Which of the crystals that contain aluminium has the minimum direct gap I need

The question is which of 8 crystals that contain aluminium has a minimum direct gap of 2.3 eV, within 0.1 eV. I calculated candidates one at a time using rSCAN in VASP. Before these calculations, the structures had been relaxed with PBEsol. The candidates, with their known mean atomic mass:

| candidate | structure | mean atomic mass (u) |
|---|---|---|
| TiNbAlO6 | P4_2nm | 29.31 |
| AlSb | wurtzite | 74.37 |
| ScAl3O6 | R3 | 22.19 |
| Al2Ga3As5 | Imm2 | 63.77 |
| Al3Ga3InAs7 | Cm | 66.38 |
| Al6AsP5 | Pm | 32.64 |
| ScAl2InO6 | R3 | 30.97 |
| LuYAl2O6 | Fm-3m | 41.38 |

I chose the next candidate using a trend from earlier results for crystals that contain aluminium: where the mean atomic mass is higher, the minimum direct gap is mostly smaller.

I started with Al6AsP5, which gives 1.8 eV. To bring the value up I chose TiNbAlO6, with a lower mean atomic mass (29.31 u). It gives 2.3 eV. This crystal is the match, and the search is finished after two runs.